# Search for a target band gap among crystals that contain iron

This section searches 12 crystals that contain iron for a band gap of 2.649 eV, with a tolerance of 0.090 eV. The band gap of each candidate is computed in turn with VASP at the G0W0@PBE level. Structural relaxation had been carried out beforehand with PBEsol.

The following table gives the known mean atomic mass of every candidate.

```
candidate	structure	mean atomic mass (u)
Fe2SbAsS2	P2_1	62.08
Fe4SbAs3S4	P1	58.18
FeSbS	P2_1/c	69.89
MnFe	CsCl type	55.39
Ca2FeH6	Fm-3m	15.78
CaMgFeH6	F-43m	14.03
MgFePbH6	F-43m	32.60
FeAsCl	Pmn2_1	55.41
FeTeS	Pmn2_1	71.83
Mg3FeS8	R-3	32.10
BaSrFeH6	F-43m	31.87
Mg2FeH6	Fm-3m	12.28
```

The choice was guided by earlier results for crystals that contain iron, in which a higher mean atomic mass mostly comes with a smaller band gap.

Starting with Fe2SbAsS2, the calculated band gap is 1.034 eV.

The result is too low, so a crystal with a lower mean atomic mass is chosen next: BaSrFeH6, with 31.87 u. It gives 2.104 eV.

A straight line through the last two results puts the target at a mean atomic mass of about 16.48 u. Of the crystals left, Ca2FeH6 comes nearest, at 15.78 u, and gives 2.686 eV.

The target is met by Ca2FeH6, with a value of 2.686 eV.